### Finding a crystal with a given transverse speed of sound among crystals that contain gallium

Which of 11 crystals that contain gallium has a transverse speed of sound of 2.606 km/s, within 0.050 km/s? We calculated the transverse speed of sound with PET-OMat-S in UPET 0.3.1, one candidate at a time. We list below the mean nearest-neighbour distance of each candidate. The values come from earlier calculations.

\begin{tabular}{lrr}
\hline
candidate & structure & mean nearest-neighbour distance (Å) \\
\hline
VGaCo2 & Pm-3m & 2.485 \\
Al2Ga3SbAs4 & R3m & 2.503 \\
Al4Ga4As3P5 & Cm & 2.404 \\
AlGaBAs3 & P3m1 & 2.288 \\
Al3GaInSb5 & Pm & 2.709 \\
Ga2AgAsS2 & I-4m2 & 2.416 \\
AlGaIn3N5 & R3m & 2.045 \\
La2AlGaNi8 & P-6m2 & 2.526 \\
GaIrRe6 & P4/mmm & 2.746 \\
Cr6GaSi & R-3m & 2.476 \\
GaIn4P5 & Imm2 & 2.501 \\
\hline
\end{tabular}

Among crystals that contain gallium, a larger mean nearest-neighbour distance mostly goes with a lower transverse speed of sound, according to earlier results. This trend guided the search.

We began with VGaCo2, which gives 3.301 km/s.

The result exceeds the target. Al3GaInSb5, with its larger mean nearest-neighbour distance of 2.709 Å, gives 2.319 km/s.

The value is too low. The next candidate, La2AlGaNi8, has a smaller mean nearest-neighbour distance of 2.526 Å and gives 2.607 km/s.

The result lies within the tolerance. This crystal is the one sought for a target of 2.606 km/s, found after three runs.